**Finding the thickness of a film with (11-20) faces that gives AlBPN (P3m1) a set ionisation energy**

We want the thickness of a film with (11-20) faces at which the ionisation energy of AlBPN (P3m1) reaches 5.22 eV, within 0.02 eV. PBEsol calculations in VASP answer this. Only a fixed set of settings is available: 4.7, 6.3, 7.9 and 9.5 Å.

Run one uses 9.5 Å and yields 5.04 eV.

With the first run placed at the extreme end of the range and its result too low, the search could only move in one direction. 6.3 Å was therefore tried next, giving 5.30 eV.

The target lies between the results at 6.3 Å and 9.5 Å. So we try 7.9 Å, between the two. It gives 5.21 eV.

This is close enough. We end the search here.